## Steering NbN (rock salt) towards a target volume per atom through the pressure

Our target is a volume per atom of 10.365 Å³ for NbN (rock salt), within 0.020 Å³, and the setting to vary is the pressure. Each run is an r2SCAN calculation in the unnamed code. The choice is limited, as the calculations can be carried out only at 0, 4, 8 and 12 GPa.

At 0 GPa, the starting point, the result is 10.727 Å³. At this point the value is too high. It is well established that pressure lowers the volume per atom, so 4 GPa is the sensible next step. It gives 10.598 Å³. A linear estimate from the last two runs points to roughly 11.2 GPa, so the next run is at 12 GPa, the nearest available, giving 10.364 Å³. Close enough to the target of 10.365 Å³, that result ends the search.

The table that follows brings together every run mentioned so far, in the order in which it was made.

\begin{tabular}{lr}
\hline
pressure (GPa) & volume per atom (Å³) \\
\hline
0 & 10.727 \\
4 & 10.598 \\
12 & 10.364 \\
\hline
\end{tabular}